Finding the biaxial strain in the (0001) plane at which Mg2AsCl (P3m1) reaches the wanted minimum optical phonon frequency

At what biaxial strain in the (0001) plane does Mg2AsCl (P3m1) reach a minimum optical phonon frequency of 68.6 cm⁻¹, to within 0.6 cm⁻¹? I run PBEsol calculations in VASP to answer that. I can run the calculations at -2.4, -1.2, 0, +1.2 and +2.4 % and at no other settings.

The first result, at 0 %, is 73.1 cm⁻¹.

The value is too high. With only one run I cannot tell the direction, so I try -1.2 % next and get 75.1 cm⁻¹.

Going by a straight line through the last two points, the target lies at about +2.7 %. So I take +2.4 %, the nearest setting, which gives 64.1 cm⁻¹.

From the last two runs, a linear estimate gives about +0.9 %. The nearest available setting is +1.2 %, and there I get 68.5 cm⁻¹.

This meets the target 68.6 cm⁻¹ within the tolerance, so no further runs are needed.